Let's find which of 10 crystals of three elements reaches a mean nearest-neighbour distance of 2.149 Å, within 0.030 Å. The mean nearest-neighbour distance of each candidate comes from MACE-MPA-0 in MACE 0.3.16, one at a time.

For each candidate the mean atomic mass is already available, as listed below.

```
candidate         structure  mean atomic mass (u)
LaScO3     cubic perovskite                    46
NiCuIr                 P3m1                   105
La4P2S3               P-6m2                    79
LiZn2O3                C2/c                    31
GdAgS2                  R3m                    82
Nb4CN3                 Fmm2                    53
Ni4BiAs3               Pmm2                    84
MnCoPt2                Pmmm                   126
Pb3TeSe2               C2/c                   151
Na2HgO2              I4/mmm                    56
```

Earlier results for crystals of three elements show that those with a higher mean atomic mass mostly have a larger mean nearest-neighbour distance. That gives us a way to choose the next candidate.

First we calculate MnCoPt2. The result is 2.682 Å. We're over the target, so the next candidate should have a lower mean atomic mass. Na2HgO2 has 56 u, and it comes out at 2.152 Å. That meets the target of 2.149 Å within the tolerance, so this crystal is the answer. The search took two runs.